## Finding the right biaxial strain in the (0001) plane for a target elastic constant C11 of InBSbP (R3m)

At what biaxial strain in the (0001) plane is the elastic constant C11 of InBSbP (R3m) equal to 147.84 GPa, within 3.00 GPa? We settle this with PBEsol calculations in Quantum ESPRESSO. Only the settings -1.5, 0, +1.5 and +3 % can actually be computed here.

Our first calculation is at +1.5 %, and it gives 129.21 GPa. This lies below the target. To see which way the value moves, we run at +3 % as well and get 116.65 GPa. Wrong direction. Going to the other side, at 0 %, we get 141.98 GPa. Right direction, too small a step. Going on to −1.5 % gives 155.17 GPa. No setting works here. The settings −1.5 % and 0 % are neighbours, and the target 147.84 GPa falls between their results without either being close enough. The best we can do is 0 %, at 141.98 GPa. Interpolating linearly, the target would be hit at about −0.7 %.